# Computational screening of crystals of three elements by mean nearest-neighbour distance

Using MACE with MACE-MPA-0+D3(BJ), mean nearest-neighbour distance is calculated candidate by candidate to find which of 11 crystals of three elements reaches 2.7617 Å within 0.0400 Å. For every candidate, mean atomic mass is known in advance:

```
candidate  structure  mean atomic mass (u)
AlInO2          I4mm                    43
Y2CdSe4        P-6m2                    87
InAlN2        Pmc2_1                    42
Gd2SO2        I4/mmm                    76
In2AsP         P-4m2                    84
Ag4I3Cl         P3m1                   106
Si3Pb3N8          Pm                    58
Ca3MnO4         C2/m                    30
SiGe3O8           P3                    31
LiGaO2        Pna2_1                    27
In2PO5           P-1                    43
```

Among crystals of three elements, a higher mean atomic mass has mostly gone with a larger mean nearest-neighbour distance in earlier results. The choice of candidates follows this trend.

We begin with Si3Pb3N8, obtaining 1.8588 Å.

Since the value is too low, Y2CdSe4 is tried next, having a higher mean atomic mass of 87 u. It yields 2.6790 Å.

A higher mean atomic mass is needed, and Ag4I3Cl (106 u) is calculated next, returning 2.7820 Å.

With this, the crystal sought is found after three runs.